### In5AsP4 (R3m): the biaxial strain in the (0001) plane that gives the wanted mean nearest-neighbour distance

At which biaxial strain in the (0001) plane does the mean nearest-neighbour distance of In5AsP4 (R3m) come to 2.583 Å, within 0.003 Å? This is determined with PBE in VASP. Calculations are available for -3, -1.5, 0, +1.5 and +3 % only.

At +1.5 %, the first run yields 2.595 Å. The result is too high, and stretching a crystal usually moves its atoms apart. The next setting is therefore -1.5 %, for which 2.574 Å is obtained. Linear estimation from the last two results gives about -0.2 %. At 0 %, the nearest setting available, 2.588 Å is obtained. The target of 2.583 Å falls between the results for -1.5 % and 0 %, which are adjacent settings, yet neither result is within the tolerance. 0 % comes closest, at 2.588 Å. A straight line between the two results gives about -0.5 %.